To find the biaxial strain in the (010) plane at which ZrHf2TiN4 (Cm) has a volume per atom of 11.722 Å³ (within 0.050 Å³), I did a series of PBE runs with CP2K. The set-up only allows runs at -3, -1.5, 0, +1.5 and +3 %, so I can't check any intermediate values.

I started at +1.5 %, which gave 11.487 Å³. Because stretching a crystal usually gives it more volume, a value that is too low tells you which side of the range to search. I therefore went to +3 % and got 11.726 Å³. That falls within the tolerance, so no further runs were needed.